**Screening films with (11-20) faces for a given electron affinity**

This section looks for an electron affinity of 3.81 eV, within 0.10 eV, among 11 films with (11-20) faces. We compute the electron affinity of each candidate separately, with PBE in Quantum ESPRESSO.

The band gap of each candidate is known from earlier calculations. The values are listed below.

```
candidate,crystal structure,film,band gap (eV)
AlGa2As2P(11-20),P3m1,6.0 Å,0.41
ZnSiAsP(11-20),–,"8 Å, As at the surface",0.15
Cd2AsCl(11-20),P3m1,9.0 Å,0.79
Al3GaPN3(11-20),P3m1,6.6 Å,1.49
LiHF2(11-20),R-3m,4.6 Å,7.13
LiCl(11-20),wurtzite,9.8 Å,5.86
GaAlP2(11-20),R3m,3.9 Å,2.08
ZnCdTeSe(11-20),R3m,4.4 Å,2.05
ZnSnN2(11-20),R3m,5.1 Å,0.26
Al5Ga3B2N10(11-20),–,"8 Å, B at the surface",2.11
CdPbSeS(11-20),P3m1,8.1 Å,1.42
```

For films with (11-20) faces, a larger band gap mostly goes with a smaller electron affinity. The search uses this trend to pick candidates.

First comes AlGa2As2P(11-20). Its result is 4.84 eV.

Since the result is too high, GaAlP2(11-20) comes next. Its band gap of 2.08 eV is larger. The calculation gives 3.75 eV.

This is the crystal that was looked for. The search took two runs.